Which of 9 crystals of space group Pmmm that contain copper has a lattice parameter a of 3.45 Å, within 0.02 Å? To answer this, HSE06 calculations are run in the unnamed plane-wave code on one candidate after another.

The known values of the mean atomic mass for the candidates are collected in the following table.

| candidate | mean atomic mass (u) |
|---|---|
| NiCuPd4Sn2 | 98.2 |
| TiAl2NiCu4 | 51.8 |
| Cu2AuPd6Sn3 | 109.9 |
| Co2Cu2AgAuSn2 | 98.4 |
| InNiCuPd | 85.9 |
| Al4CoNi2Cu | 43.5 |
| AlCuPd2 | 75.8 |
| NiCu2Pd3Sn2 | 92.8 |
| NiCuPdSb | 87.6 |

The choice was guided by a trend seen in earlier results for crystals of space group Pmmm that contain copper, namely that a higher mean atomic mass mostly comes with a larger lattice parameter a.

The first calculation is made for NiCu2Pd3Sn2 and gives 3.97 Å. The value exceeds the target, and the search therefore moves to a lower mean atomic mass. For TiAl2NiCu4, with a mean atomic mass of 51.8 u, the result is 3.45 Å. The result agrees with the target of 3.45 Å within the tolerance, and the search among the crystals ends here.